The task is to determine the strain along [001] under uniaxial stress at which the minimum direct gap of SiSn3O8 (Cmmm) reaches 2.58 eV, within 0.01 eV. This is addressed by calculations with HSE06@PBE in GPAW 26.7.0. Structural relaxation was carried out in advance with PBE, not with the method used for the values reported here. Only the following settings can be evaluated: 0, +1, +2 and +3 %.

The starting point is 0 %. The result there is 2.74 eV. With the first run at the limit of the range giving too high a value, the remaining settings all lie on one side of it. Of these, +1 % is taken next. The result is 2.66 eV. A linear estimate from the last two runs places the target near +2.0 %. The run is therefore made at +2 %, the closest available setting, and gives 2.59 eV. This meets the tolerance, and the search is complete after three runs.